This entry records a search among 10 point defects in crystals that contain arsenic for one with a defect formation energy of 0.577 eV, to within 0.100 eV. Candidates are calculated one after another using LDA in CP2K 2026.2. Earlier calculations provide the maximum shift of a host atom for every candidate, as given in the following table.

```
candidate    crystal structure                                                       defect  max. shift of a host atom (Å)
Al4SbAs2P                P-42m                          As-on-Sb antisite, cell of 64 atoms                           0.13
Ga2AsP                   P-4m2                           P-on-As antisite, cell of 32 atoms                           0.06
As                        R-3m                                 As vacancy, cell of 31 atoms                           0.13
AlGa5Sb2As4                 Cm                   As vacancy (site 2 of 4), cell of 23 atoms                           0.86
Al3SbAs2                  Imm2  As-on-Al antisite (next to 2 As and 2 Sb), cell of 30 atoms                           0.19
Al12Sb2AsP9                 Cm             P-on-Al antisite (site 8 of 8), cell of 24 atoms                           0.10
Al4As3P                    R3m             P-on-As antisite (site 1 of 3), cell of 32 atoms                           0.07
GaAlAs2                     Cm                   As vacancy (site 4 of 4), cell of 35 atoms                           0.44
Al2SbAs                  P-4m2                          Sb-on-As antisite, cell of 32 atoms                           0.14
Al2Ga2Sb3As                 Pm                   Sb vacancy (site 3 of 3), cell of 31 atoms                           0.90
```

Earlier results for point defects in crystals that contain arsenic show that those with a larger maximum shift of a host atom mostly have a higher defect formation energy. This trend guides the choice of candidates here. The first calculation, for the As vacancy in GaAlAs2, yielded 3.668 eV. The result exceeds the target. The next candidate is therefore the P-on-As antisite in Ga2AsP, whose maximum shift of a host atom is smaller at 0.06 Å. Its result was -0.198 eV. The straight line through the two latest results met the target at a maximum shift of a host atom of about 0.14 Å, and the Sb-on-As antisite in Al2SbAs, at 0.14 Å, was the nearest candidate left. It gave 0.527 eV. This identifies the crystal in question, and no further candidates were examined.